### Reaching a wanted density in Mg3ZnO4 (P4/mmm): a scan of the biaxial strain in the (001) plane

Calculations with PET-MAD-S 1.6 in UPET are used to find the biaxial strain in the (001) plane at which Mg3ZnO4 (P4/mmm) has a density of 4.52 g/cm³, to within 0.01 g/cm³. At settings other than -2.4, -1.6, -0.8 and 0 %, no runs could be done.

A first run at 0 % results in 4.47 g/cm³.

Up to this point the value was too low. It is known that stretching a crystal usually lowers its density, so the search moved to -0.8 % and obtained 4.52 g/cm³. This meets the target within the tolerance, which ended the search.